### The mean nearest-neighbour distance of ZrHfNbN3 (P3m1) as a function of the strain along [0001] under uniaxial stress

For ZrHfNbN3 (P3m1), the aim is a mean nearest-neighbour distance of 2.2214 Å, within 0.0005 Å, and the quantity to be varied is the strain along [0001] under uniaxial stress. The calculations were carried out at the PET-OMAD-S level in UPET. Calculations are, however, available only at 0, +1.5, +3 and +4.5 %, so the answer must be drawn from these settings alone.

A first calculation at +4.5 % produces 2.2288 Å.

+3 % is the setting taken next. The reasoning is straightforward: the value is at present too high, and stretching a crystal usually moves its atoms apart. At +3 % the calculation gives 2.2258 Å.

A straight line through the last two runs reaches the target at about +0.8 %. The nearest available setting is +1.5 %, which gives 2.2215 Å.

This falls within the tolerance, and the search concludes after three runs.